Finding the biaxial strain in the (110) plane that gives LiIn2Ru (Heusler) its desired density

The aim here is to find the biaxial strain in the (110) plane at which LiIn2Ru (Heusler) attains a density of 7.91 g/cm³, to within 0.02 g/cm³. The answer comes from calculations with SevenNet-0, run in SevenNet. Calculations are available only at the following settings: 0, +1.5, +3 and +4.5 %.

The first run, at 0 %, gives 8.02 g/cm³. It is well established that stretching a crystal usually lowers its density. As the current result was too high, the setting +3 % was the sensible next choice, and it returned 7.80 g/cm³. A straight line through the last two runs reaches the target at about +1.5 %. The nearest available setting is +1.5 %, which gives 7.91 g/cm³. This meets the target within the tolerance, and three runs were needed in all.